The search covers 11 crystals that contain zinc, of which one with a band gap of 2.990 eV, to within 0.060 eV, is required. Each candidate is calculated individually with r2SCAN+D4 in the unnamed plane-wave code. Previous calculations supply the following values of the formation energy for the candidates.

\begin{tabular}{lrr}
\hline
candidate & structure & formation energy (eV/atom) \\
\hline
InGaZnO4 & Imma & -1.8967 \\
Zn2GaNO2 & Cmc2\_1 & -1.3384 \\
Zn2GaAgS4 & I-42m & -0.8565 \\
Zn2AlGa2InO8 & C2/m & -2.1797 \\
Zn8TeSe3S4 & Pm & -0.8727 \\
Zn5CdSe6 & P3m1 & -0.8064 \\
Zn5SeS4 & R3m & -0.9932 \\
ZnIn2O4 & spinel & -1.8003 \\
ZnCd3Se4 & I-42m & -0.5851 \\
ZnHgSe2 & Pna2\_1 & -0.5316 \\
ZnS & P6\_3mc & -1.0413 \\
\hline
\end{tabular}

Earlier results for crystals that contain zinc show that those with a higher formation energy mostly have a smaller band gap, and this guides the choice of candidates.

1. For Zn5SeS4, the first candidate, the calculation yields 2.195 eV.
2. To raise the result, the search moves to a lower formation energy, selecting Zn2GaNO2 (−1.3384 eV/atom). The value obtained is 1.604 eV.
3. For Zn2GaNO2, the value departs from the target rather than approaching it. This shows that the formation energy is not all that matters, and further candidates are considered. Since the value falls short of the target, the next candidate should have a lower formation energy. The choice falls on Zn2AlGa2InO8 (−2.1797 eV/atom), which gives 2.966 eV.

This crystal is therefore the one sought, and the search ends.